Let's find a crystal among 8 crystals of space group C2 whose effective hole mass is 0.600 mₑ, within 0.010 mₑ. We run VASP with rSCAN on one candidate at a time. The crystal structures were relaxed beforehand with r2SCAN, and these calculations start from those structures. Here is the band gap for each candidate, known from earlier calculations:

| candidate | band gap (eV) |
|---|---|
| Cd4Hg2Te4SeS | 0.43 |
| Al2GaAg3Se6 | 0.90 |
| ScGa2In3N6 | 1.35 |
| ScIn3Bi2N6 | 0.71 |
| AlGa2Ag3Se6 | 0.59 |
| ScAl2In3N6 | 2.14 |
| YSc6GaN8 | 0.72 |
| In2CdSe2S2 | 1.62 |

Earlier results give a useful rule for crystals of space group C2: where the band gap is larger, the effective hole mass is mostly larger as well. We let this guide the choice. We start with Cd4Hg2Te4SeS, and its effective hole mass comes out as 0.135 mₑ. As the result falls short of the target, ScAl2In3N6, with a larger band gap of 2.14 eV, is calculated next and gives 0.596 mₑ. That matches the target of 0.600 mₑ, and we can stop after two runs.